To find the pressure that brings the minimum direct gap of K6ZnSe4 (P6_3mc) to 1.72 eV within 0.01 eV, runs with PBE in VASP 6.6.1 are made at several settings. Runs could be performed at 0, 0.5, 1 and 1.5 GPa and at no other settings.

A first calculation at 0 GPa gives 1.69 eV. With the first run placed at the extreme end of the range and its result too low, the search could only move in one direction. 1 GPa was therefore tried next, giving 1.75 eV. A straight line through the last two runs reaches the target at about 0.50 GPa. The nearest available setting is 0.5 GPa, which gives 1.72 eV. That result is within the tolerance, and no further runs were needed.